We determine the biaxial strain in its plane at which the density of states near the Fermi level of ReMoSe2S2 (single layer) reaches 0.59 states/eV per atom within 0.01 states/eV per atom, using PBE calculations in VASP 6.6.1. Calculations are available only at the following settings: -1.6, -0.8, 0, +0.8 and +1.6 %.

The first run, at 0 %, gives 0.52 states/eV per atom.

Since the value is too low and its dependence on the setting is unknown, a second point at +1.6 % is calculated: 0.59 states/eV per atom. This lies within the tolerance, and the search ends.